We look for the biaxial strain in the (0001) plane that gives Ba3BPO3 (P6_3/mmc) a minimum direct gap of 2.43 eV, within 0.01 eV, using HSE06@PBE calculations in GPAW 26.7.0. Before these calculations, the crystal structures were relaxed with PBEsol. The available runs cover -1, 0, +1 and +2 % and nothing in between.

The search opens at 0 %, where the result is 2.52 eV.

To see which way the value moves after a first result that is too high, we add a run at +2 % and obtain 2.43 eV. The run at +2 % gives 2.43 eV, close enough to 2.43 eV, and the search ends after two runs.